The aim is to find the biaxial strain in the (110) plane at which WMoO6 (P4cc) has a band gap of 0.49 eV, within 0.03 eV. Each run is a revPBE calculation in SIESTA 5.4.2. The crystal structures were relaxed beforehand with PBEsol. The available settings are -2, -1, 0, +1 and +2 %, and no others can be run.

The first run, at 0 %, gives 0.75 eV. The result is too high, but a single run does not show the direction. The next run, at +1 %, gives 0.48 eV.

That lies within the tolerance around the target of 0.49 eV. The search stops here. Interpolated between the runs, 0.49 eV itself lies at about +0.96 %.